## Searching crystals of space group R-3m that contain fluorine for a target effective hole mass

The effective hole mass should be 2.299 mₑ, within 0.050 mₑ. Candidates: 9 crystals of space group R-3m that contain fluorine, calculated in turn with PBEsol in GPAW. The candidates and their band gaps, as found in earlier calculations, are as follows.

```
candidate   band gap (eV)
KClF2                3.31
RbIF2                2.50
SrSnF4               3.40
SrPbF4               4.42
YOF                  4.98
MnTl4SnF12           2.16
CsIF2                2.47
KIF2                 2.56
RbClF2               3.45
```

Earlier results for crystals of space group R-3m that contain fluorine show that those with a larger band gap mostly have a larger effective hole mass. This guides the choice of the next candidate.

The first candidate is RbIF2. Its effective hole mass comes out as 2.001 mₑ. Below target. Next is KIF2, with a larger band gap of 2.56 eV: 2.274 mₑ. This crystal meets the target within the tolerance. The search stops here.